Calculations with rigid-ion Morse, carried out in LAMMPS 22 Jul 2025, are used to find the biaxial strain in the (001) plane at which Zn2SiO4 (I-42d) has a volume per atom of 11.28 Å³, to within 0.02 Å³. At settings other than -3, -2, -1 and 0 %, no runs could be done.

A first run is made at 0 %. It gives 11.33 Å³.
It is known that stretching a crystal usually gives it more volume. With the current value too high, the search therefore moves to -1 %, where the result is 11.25 Å³.
The target of 11.28 Å³ falls between the results for -1 % and 0 %, two adjacent settings, and outside the tolerance of both. The result for -1 %, 11.25 Å³, is the closer. Connecting the two results by a straight line gives about -0.6 % as the point where the target is reached.